We want to find the pressure that brings the maximum zone-centre phonon frequency without LO shift of BaAl4 (I4/mmm) to 327.54 cm⁻¹, within 3.00 cm⁻¹. The maximum zone-centre phonon frequency without LO shift is calculated with PET-OMat-S, using UPET 0.3.1. Calculations can be run only at the following settings: 0, 2, 4 and 6 GPa.

We start at 0 GPa, which gives 311.62 cm⁻¹.

The starting setting sat at the edge of what is available, and the value it produced is too low. That leaves only settings on one side. Running 4 GPa next gives 345.26 cm⁻¹.

Drawing a straight line through the last two results gives about 1.9 GPa for the target. The closest setting that can be run is 2 GPa. It gives 329.36 cm⁻¹.

That result is close enough to 327.54 cm⁻¹, and the search stops.